Screening crystals of space group I-42d for a target band gap

The search covers 10 crystals of space group I-42d for a band gap of 2.040 eV ± 0.080 eV. Each candidate is calculated separately with SCAN in VASP. Crystal structures were relaxed beforehand with PBE.

Known mean atomic mass for all candidates is listed below.

<table>
<tr><th>candidate</th><th>mean atomic mass (u)</th></tr>
<tr><td>TiSn2N4</td><td>48.8</td></tr>
<tr><td>ZnBeSe2</td><td>58.1</td></tr>
<tr><td>La4PbSb2</td><td>143.8</td></tr>
<tr><td>MgGeP2</td><td>39.7</td></tr>
<tr><td>AlCuS2</td><td>38.7</td></tr>
<tr><td>Si2GeN4</td><td>26.4</td></tr>
<tr><td>AlAgSe2</td><td>73.2</td></tr>
<tr><td>TiSi2N4</td><td>22.9</td></tr>
<tr><td>MgSiN2</td><td>20.1</td></tr>
<tr><td>HfSi2N4</td><td>41.5</td></tr>
</table>

In earlier results for crystals of space group I-42d, the mean atomic mass and the band gap mostly move in opposite directions. A candidate with a higher mean atomic mass is therefore expected to have a smaller band gap. The search starts with MgGeP2: band gap is 1.746 eV. The result is below target. Next is Si2GeN4, with a lower mean atomic mass of 26.4 u, giving 3.512 eV. The last two results, joined by a straight line, point to a mean atomic mass of about 37.5 u. Next is AlCuS2 (38.7 u): 2.086 eV. The target is met within the tolerance, and this crystal ends the search.